# A search for a wanted minimum direct gap among crystals of space group Cm that contain oxygen

This search covers 11 crystals of space group Cm that contain oxygen. The target minimum direct gap is 3.138 eV, with a tolerance of 0.100 eV. One candidate at a time is calculated with RPBE, using GPAW. Before these calculations, the structures were relaxed with another method. That method was PBE.

The table below lists the mean atomic mass of each candidate. These values are already known.

| candidate | mean atomic mass (u) |
|---|---|
| Ga3InO6 | 42.00 |
| ZnCdSn4O6 | 62.39 |
| Zn3CdO4 | 46.57 |
| AlGaO3 | 28.94 |
| Sc2TiSiO7 | 25.26 |
| ScGaO3 | 32.54 |
| GaInO3 | 46.51 |
| ZrHfPb2O6 | 78.01 |
| Sc2HfSiO7 | 37.13 |
| ZnCdPb4O6 | 91.88 |
| HfTi3O8 | 37.51 |

Within crystals of space group Cm that contain oxygen, crystals with a higher mean atomic mass mostly show a smaller minimum direct gap. This comes from earlier results. It guides which candidate we try.

1. We start with ScGaO3. The calculation gives 2.872 eV.
2. The result is too low. The search moves to a lower mean atomic mass. The next candidate is AlGaO3, at 28.94 u. It yields 3.220 eV.

This crystal meets the target within the tolerance. No further candidates are needed.